**Search over strain along [001] under uniaxial stress for a target minimum direct gap in ZrHf3O8 (P-42m)**

The question was at which strain along [001] under uniaxial stress the minimum direct gap of ZrHf3O8 (P-42m) reaches 4.25 eV, within 0.02 eV. We answered it with LDA calculations in VASP 6.6.1. Only the settings -2, -1, 0, +1 and +2 % were available for the runs.

We started at +1 %, which gave 4.43 eV. Because the value was too high and one run gave no direction, we made a second run at -1 %. It came out at 4.24 eV. It lay within the tolerance, and the search stopped there.